Sought: a crystal among 9 crystals that contain scandium with an elastic constant C12 of 173.6 GPa, to within 5.0 GPa. Calculations use r2SCAN in the unnamed code, one candidate after another. The table lists the formation energy for each candidate, taken from earlier calculations.

| candidate | formation energy (eV/atom) |
|---|---|
| ScInO3 (R3c) | −2.813 |
| ScAl2GaSb4 (P4/mmm) | −0.188 |
| ScN (rock salt) | −2.198 |
| MgSc (CsCl type) | −0.057 |
| ScIn3N4 (P3m1) | −0.546 |
| ScAl3Ga2N6 (P3m1) | −1.296 |
| ScGaO3 (R3c) | −2.923 |
| Sc2AlCo (P4/mmm) | −0.458 |
| ScAlO3 (R3c) | −3.538 |

Earlier results for crystals that contain scandium link formation energy and elastic constant C12: where the formation energy is higher, the elastic constant C12 is mostly lower. This rule guides the search. ScAlO3 comes first. Its elastic constant C12 is 181.5 GPa. The result is too high. Next is ScGaO3, whose formation energy is higher at −2.923 eV/atom, and it gives 175.8 GPa. This crystal is the one that was looked for, so the search ends here.